The aim is to determine the strain along [1-100] under uniaxial stress at which the band gap of Ga2TeSe (P-6m2) reaches 0.512 eV to within 0.020 eV. The question is addressed through calculations with r2SCAN+rVV10 in the unnamed code. The calculations were performed on crystal structures that had first been relaxed with PBE+D3(BJ). Runs were possible at -3, -2, -1 and 0 % only, and the discussion below is confined to these settings.

A first run is made at -2 %, yielding 0.643 eV. As the value exceeds the target and the direction of change is not yet known, a second run is carried out at 0 %. It gives 0.475 eV. The target therefore lies between the results at -2 % and 0 %, so the next calculation is made at -1 %, between these two settings. It gives 0.561 eV. The results for the adjacent settings -1 % and 0 % bracket the target of 0.512 eV, and no setting lies between them. Since neither result is within the tolerance, the search concludes without success. The best available setting is 0 %, which gives 0.475 eV, while linear interpolation places the target at about -0.4 %.